In this example, the biaxial strain in the (111) plane is sought at which the volume per atom of ZnO (zinc blende) reaches 12.51 Å³, within 0.03 Å³. The question is answered by calculations with RPBE in VASP 6.6.1. It should be kept in mind that runs are possible at -2, -1, 0, +1 and +2 % and at no other settings.

First, the calculation is run at 0 %, giving 12.84 Å³. The result obtained so far is too high. This can be corrected by using the fact that stretching a crystal usually gives it more volume. On that basis -1 % is chosen, giving 12.68 Å³.

A straight line through the last two runs reaches the target at about -2.1 %. The nearest setting available is -2 %, where 12.52 Å³ is obtained. This is within the tolerance, so the search is complete.